Calculations with MS2 in VASP, one candidate at a time, are used to find which of 13 crystals that contain tantalum has a density of 6.9 g/cm³, allowing 0.4 g/cm³. The mean atomic mass of all candidates is already available and is shown below.

| candidate | mean atomic mass (u) |
|---|---|
| Ba2TaBiO6 (Pmm2) | 76.06 |
| TaCo (WC type) | 119.94 |
| TaO (rock salt) | 98.47 |
| K4TaNb3S12 (R3m) | 50.04 |
| Ti2TaPdSi4 (Pmmm) | 61.93 |
| TaNbN2 (P-6m2) | 75.47 |
| TaMo (CsCl type) | 138.45 |
| Li2TaNbO6 (P4/m) | 38.37 |
| TiTa3C4 (Pm-3m) | 79.85 |
| Ta3Ir (Pm-3n) | 183.77 |
| TaAlRu2 (Heusler) | 102.52 |
| KTaS3 (R3m) | 63.25 |
| Ta2W2Si3Ge (Pmm2) | 110.81 |

Among crystals that contain tantalum, the mean atomic mass and the density tend to rise together in earlier results, so a higher mean atomic mass points to a higher density. This helps decide where to look.

To start with, TaO is calculated and gives 14.8 g/cm³.

Being too high, the result points towards a lower mean atomic mass, so Li2TaNbO6 is tried next. Its mean atomic mass is 38.37 u, and it yields 5.6 g/cm³.

Following a straight line through the last two points leads to a mean atomic mass of about 46.86 u. The best match left is K4TaNb3S12, with 50.04 u, and the calculation returns 3.5 g/cm³.

The result for K4TaNb3S12 does not follow the rule of thumb and ends up further from the target. Clearly the mean atomic mass is not everything, and the search proceeds. Being too low, the result points towards a higher mean atomic mass, so TiTa3C4 is tried next. Its mean atomic mass is 79.85 u, and it yields 12.3 g/cm³.

A straight line through the last two results puts the target at a mean atomic mass of about 61.56 u. Of the crystals left, Ti2TaPdSi4 comes closest with 61.93 u, and it gives 7.1 g/cm³.

This result is close enough to the target of 6.9 g/cm³, which makes this crystal the one sought.